## Finding the biaxial strain in the (100) plane that gives Tl6SiGeF14 (Cmmm) a chosen density

We want the biaxial strain in the (100) plane at which Tl6SiGeF14 (Cmmm) has a density of 7.091 g/cm³, give or take 0.010 g/cm³, and find it with r2SCAN in VASP. Only the settings -1.2, 0, +1.2 and +2.4 % are available for runs.

The search begins with a run at 0 %, giving 7.184 g/cm³. So far the result is too high, and we know that stretching a crystal usually lowers its density. That points to +1.2 % as the next setting. It gives 7.090 g/cm³. That is close enough to the target of 7.091 g/cm³, and the search stops after two runs. By interpolation between the runs, exactly 7.091 g/cm³ would fall at about +1.19 %.